Among 8 crystals that contain tin, a crystal is sought whose band gap lies within 0.1 eV of 2.6 eV. The band gap is obtained candidate by candidate from PBEsol calculations in GPAW 26.7.0. Prior to these calculations, the crystal structures had been relaxed with r2SCAN. Each candidate's mean atomic mass, known beforehand, is given in the following table.

| candidate | structure | mean atomic mass (u) |
|---|---|---|
| In2SnSe4 | I-4m2 | 95 |
| YNb2V4Sn6 | C222 | 92 |
| WSnTe4 | Imma | 135 |
| GeSn | Fmmm | 96 |
| Si2SnO6 | C222 | 30 |
| CsKSn4Cl10 | I422 | 63 |
| ZrSnPb2O6 | Pmm2 | 72 |
| HfSi2SnO8 | P2 | 40 |

For crystals that contain tin, a higher mean atomic mass has mostly been accompanied by a smaller band gap in earlier results. This relation is used to direct the search. The search started from GeSn, for which the calculated band gap is 0.0 eV. Since the value falls short of the target, the next candidate was chosen with a lower mean atomic mass. This is HfSi2SnO8, at 40 u, and the result was 3.6 eV. A straight line through the last two results places the target at a mean atomic mass of about 56 u. Of the remaining candidates, CsKSn4Cl10 comes nearest, at 63 u, and it gave 2.9 eV. The last two results, taken on a straight line, point to a mean atomic mass of approximately 73 u. This is best matched among the remaining crystals by ZrSnPb2O6, with 72 u. The result was 2.6 eV. This identifies the crystal sought, and no further candidates need to be examined.